# Which share of As replaced by P gives AlGa4Sb2As3 (Cm) the mean nearest-neighbour distance we want?

Using PBE in VASP 6.6.1, I look for the share of As replaced by P at which the mean nearest-neighbour distance of AlGa4Sb2As3 (Cm) equals 2.487 Å, within 0.004 Å. For this exercise, runs are possible at 0, 33.3, 66.7 and 100 % only.

Starting at 0 %, I obtain 2.526 Å. Too high on the first run, at a setting that cannot be pushed further: so the remaining candidates all lie on one side. The next run uses 66.7 % and gives 2.455 Å. I fit a straight line to the last two runs and read off about 37 %. The run at 33.3 %, the nearest available setting, gives 2.488 Å. That is close enough to 2.487 Å, and the search ends.